The task is to find, among 12 crystals of space group P2_1/c that contain oxygen, one with a band gap of 1.842 eV to within 0.060 eV. Candidates are calculated one by one with PBEsol in SIESTA. Structural relaxation had been carried out earlier with r2SCAN.

Each candidate's mean atomic mass, known beforehand, is given in the table below.

\begin{tabular}{lr}
\hline
candidate & mean atomic mass (u) \\
\hline
ZrGeO4 & 37.98 \\
HfSnO4 & 60.20 \\
Ba2Bi2O5 & 85.85 \\
HfO2 & 70.16 \\
Ca2MgWO6 & 38.43 \\
Ca3WO6 & 40.01 \\
Mg3WO6 & 35.27 \\
NbSbO4 & 46.44 \\
TaPO & 75.97 \\
LaYAl2O6 & 37.78 \\
ZrSnO4 & 45.66 \\
TaNO & 70.32 \\
\hline
\end{tabular}

Within crystals of space group P2_1/c that contain oxygen, earlier work shows that a smaller band gap is mostly found together with a higher mean atomic mass, and candidates are chosen accordingly.

1. The search begins with HfSnO4, which gives 2.432 eV.
2. The value lies above the target, so TaNO, whose mean atomic mass of 70.32 u is higher, is calculated next, giving 1.862 eV.

As the value meets the target of 1.842 eV within the tolerance, the search ends with this crystal.